Aim: find the pressure at which HfSn3O8 (P2) has a volume per atom of 11.32 Å³, within 0.03 Å³. The runs use r2SCAN in VASP. Only 0, 3, 6 and 12 GPa are on offer as run settings.

The first run, at 0 GPa, gives 11.98 Å³. Because pressure lowers the volume per atom, and the current value is too high, 6 GPa is the setting to try next. It gives 11.65 Å³.

Drawing a straight line through the last two points puts the target near 12.0 GPa. We run the nearest available setting, 12 GPa, and get 11.33 Å³. Inside the tolerance, so no further runs are needed. Three runs in all.

Table of runs below, listed in the order they were carried out.

```
pressure (GPa)  volume per atom (Å³)
0                              11.98
6                              11.65
12                             11.33
```